We seek, among 13 crystals that contain lanthanum, one with a maximum zone-centre phonon frequency without LO shift of 967.08 cm⁻¹ (tolerance 30.00 cm⁻¹). Candidates are calculated one by one with SevenNet-0 in SevenNet.

We begin with the bulk modulus of each candidate, known from earlier calculations.

```
candidate,bulk modulus (GPa)
LaYGa2O6 (P-3m1),151.76
LaTiAl2O6 (P4/mmm),219.54
La4TeSO4 (Cmmm),69.55
CaLaTiAlO6 (F-43m),182.98
LaNiHgSi (Cmmm),81.27
KLaZr2O6 (P4/mmm),159.39
LaAs (rock salt),62.81
LaCrO3 (P6_3/mmc),135.38
La2PdPtBi2 (R3m),69.68
LaSc2BiO6 (P-3m1),142.67
Cs2LiLaF6 (Fm-3m),32.81
CaLaBi (I4/mmm),32.63
LaZn (CsCl type),50.27
```

For crystals that contain lanthanum, earlier results show the maximum zone-centre phonon frequency without LO shift is mostly higher where the bulk modulus is higher. That points the way.

Candidate 1 is LaSc2BiO6, with a maximum zone-centre phonon frequency without LO shift of 679.91 cm⁻¹.

Too low. We therefore take LaTiAl2O6, whose bulk modulus is higher (219.54 GPa), and obtain 952.33 cm⁻¹.

We have found the crystal matching 967.08 cm⁻¹, after two runs.